This search addresses the share of Ti replaced by Hf at which ZrTi3O8 (Pm) attains a lattice parameter a of 6.419 Å (tolerance 0.020 Å), using CP2K 2026.2 at the PBE level. No settings other than 0, 33.3, 66.7 and 100 % were available for the calculations.

The search is started at 33.3 %, where 6.250 Å is obtained.

A value below the target is obtained, so a second point is required to establish the trend. At 100 %, 6.426 Å results.

With this value, the target of 6.419 Å is reached within the tolerance after two runs, and the search was stopped.